At which biaxial strain in the (0001) plane does the volume per atom of WMoSeS3 (P3m1) come to 17.6 Å³, within 0.1 Å³? PBE+D3(BJ) calculations in GPAW 26.7.0 were used to find out. The calculations could be set up at -1.6, -0.8, 0, +0.8 and +1.6 % and at no other settings.

Run one was done at 0 % and gave 17.9 Å³.

It was known that stretching a crystal usually gives it more volume. As the current value was too high, the search moved to -0.8 %, which gave 17.6 Å³.

This was within the tolerance, and the search ended after two runs.